A search among crystals that contain tellurium for a prescribed volume per atom

Among 10 crystals that contain tellurium, a crystal is sought whose volume per atom equals 9.4 Å³ to within 0.9 Å³. Candidates are calculated one after the other with PBE in ABINIT.

For all candidates, the mean atomic mass is available beforehand. The values are as follows.

| candidate | mean atomic mass (u) |
|---|---|
| HgZnTe2 (P3m1) | 130.29 |
| Ag4TeS (R-3m) | 98.52 |
| MgZnTe2 (P-4m2) | 86.22 |
| Li2PbTeO6 (R3) | 44.47 |
| Li2GeTeO6 (R3) | 31.01 |
| Zn2Cd3HgTe6 (P3m1) | 119.51 |
| In2TeS2 (Imm2) | 84.27 |
| Li2SnTeO6 (R3) | 35.62 |
| Zn4TeSeS2 (P3m1) | 66.53 |
| ZnHg2Te3 (Imm2) | 141.56 |

The choice is guided by earlier results for crystals that contain tellurium, in which those with a higher mean atomic mass mostly also have a larger volume per atom.

The first candidate is In2TeS2, whose volume per atom comes out as 31.0 Å³. With the value too high, Li2GeTeO6 is chosen next for its lower mean atomic mass of 31.01 u. Its result is 9.8 Å³. This crystal is therefore the one sought, and the search ends.